At which pressure does the minimum direct gap of Pb6SeS5 (C2/m) come to 0.557 eV, within a tolerance of 0.010 eV? This is established through calculations with r2SCAN using VASP. Only the settings 0, 1, 2 and 4 GPa are accessible to calculation.

An initial calculation at 0 GPa yields 0.684 eV. A result above the target at the outermost setting leaves only one direction open for the search. The calculation proceeds to 2 GPa, which gives 0.562 eV. The value falls within the accepted tolerance, which brings the search to an end after two runs.